The aim is to identify, among 8 crystals of four elements, one with a minimum direct gap of 0.544 eV (within 0.100 eV), calculating candidates one after another with r2SCAN in the unnamed plane-wave code.

From earlier calculations, the formation energy is already known for every candidate. These values are collected below.

```
candidate   structure  formation energy (eV/atom)
MgTeH2O5         C2/c                       -1.43
LaScAl2O6         R32                       -3.49
AlGa2In3P6         Cm                       -0.46
TaAu3Te2S2       Cmm2                       -0.35
AlGa2InP4        Amm2                       -0.52
Cd6Te3Se2S       P3m1                       -0.64
AlInBAs3         Imm2                       -0.13
ZnHgTeS         P-4m2                       -0.43
```

The choice of candidates was guided by earlier results for crystals of four elements, in which those with a higher formation energy mostly show a smaller minimum direct gap.

First in line is MgTeH2O5, yielding 3.217 eV.

The value lies above the target. The search therefore moves to AlInBAs3, whose formation energy of -0.13 eV/atom is higher, and obtains 0.480 eV.

This crystal is therefore the one sought, and the search ends here.